At which biaxial strain in the (100) plane does the volume per atom of ZrTi2TaSi4 (Pmmm) reach 14.979 Å³, within 0.030 Å³? This is answered here by calculations with PBEsol in VASP 6.6.1. For reference, the available settings are -3.6, -2.4, -1.2 and 0 %, and no others.

Starting at 0 %, the calculation gives 15.324 Å³. It is known that stretching a crystal usually gives it more volume. With the current value too high, the next setting to try is −2.4 %, which yields 14.959 Å³. The value is now close enough to 14.979 Å³, and the search ends after two runs.